### Target transverse speed of sound among crystals that contain titanium

This page records a search among 10 crystals that contain titanium for a transverse speed of sound of 3.519 km/s, within 0.090 km/s. Each candidate is calculated in turn with PBEsol in the unnamed code.

For reference, volume per atom is listed below for all candidates, taken from calculations made earlier.

| candidate | structure | volume per atom (Å³) |
|---|---|---|
| BaSrTi2O6 | R3m | 12.249 |
| Ti3CN2 | P-3m1 | 9.490 |
| Ti3MoGe2 | P-3m1 | 15.006 |
| TiVAs | P4/nmm | 15.370 |
| Ti3WSi4 | Pmm2 | 14.489 |
| TiVN | P4/nmm | 10.774 |
| ZrTi2N | Cmmm | 14.721 |
| BaTiO3 | cubic perovskite | 12.513 |
| SrTiO3 | R3m | 11.807 |
| Ba2ZrTiSe6 | Fm-3m | 26.358 |

The candidates were chosen with the help of a trend seen in earlier results for crystals that contain titanium: where the volume per atom is larger, the transverse speed of sound is mostly lower.

Ti3CN2 is calculated first, and its transverse speed of sound comes out as 6.206 km/s.

The result is above the target. TiVAs, whose volume per atom is larger (15.370 Å³), is calculated next, and 3.481 km/s is obtained.

The search is complete at this point. The crystal sought is this one, found after two runs.